For KTi2PC (P4mm), we look for the biaxial strain in the (110) plane that brings the mean nearest-neighbour distance to 2.2839 Å, to within 0.0010 Å, using PBEsol calculations in GPAW. Runs can be done only at -2.25, -1.5, -0.75 and 0 %, and at no other settings.

The first run, at 0 %, gives 2.3077 Å.

So far the result is too high, and stretching a crystal usually moves its atoms apart. That points to -0.75 %, and the run there gives 2.2999 Å.

Drawing a straight line through the last two results puts the target near -2.29 %. We run the nearest available setting, -2.25 %, and get 2.2845 Å.

This is close enough to 2.2839 Å, and the search ends.